### Biaxial strain in the (010) plane needed for a chosen band gap in Al2O3 (Pna2_1)

Question: at which biaxial strain in the (010) plane does the band gap of Al2O3 (Pna2_1) reach 4.555 eV, within 0.030 eV? We answer this with PBE calculations in VASP 6.6.1. Runs are only possible at -2.4, -1.2, 0, +1.2 and +2.4 %.

Starting point: +1.2 %. This gives 4.656 eV.

We are above the target. With one point the direction is unclear, so the next run is at +2.4 %. It yields 4.482 eV. The search ends without a match. The target, 4.555 eV, falls between the results for the neighbouring settings +1.2 % and +2.4 %. Both miss it by more than the tolerance. +2.4 % comes closest, at 4.482 eV. Interpolating linearly gives about +1.9 %.